# A crystal with a set band gap, chosen from crystals that contain cadmium

The task is to find, among 10 crystals that contain cadmium, a crystal whose band gap lies within 0.100 eV of 3.589 eV. Candidates are calculated one after the other with HISS in the unnamed plane-wave code. For every candidate, the mean atomic mass is known in advance. The values are as follows.

| candidate | structure | mean atomic mass (u) |
|---|---|---|
| Cd2SiO4 | I4/mmm | 45.27 |
| Cd2Si | antifluorite | 84.30 |
| Be4CdTe5 | I-4m2 | 78.65 |
| ZnCd3Te4 | P3m1 | 114.13 |
| Cd2Cu | antifluorite | 96.12 |
| Al2GaCd3Bi3Te3 | Cm | 122.55 |
| MnCd2Re5Ge4 | Cmmm | 125.11 |
| CdPt3 | Cu3Au type | 174.41 |
| ZnCd3S4 | P3m1 | 66.36 |
| Cd2SeO | P-4m2 | 79.95 |

Since earlier results for crystals that contain cadmium show that those with a higher mean atomic mass mostly have a smaller band gap, the mean atomic mass of each candidate offered a guide to where its band gap would lie.

The search starts with Al2GaCd3Bi3Te3, which gives a band gap of 0.548 eV. This is too low, so a crystal with a lower mean atomic mass is next: Cd2SiO4, whose mean atomic mass is 45.27 u. It gives 3.567 eV. With a value of 3.567 eV, Cd2SiO4 meets the target of 3.589 eV, after two runs in total.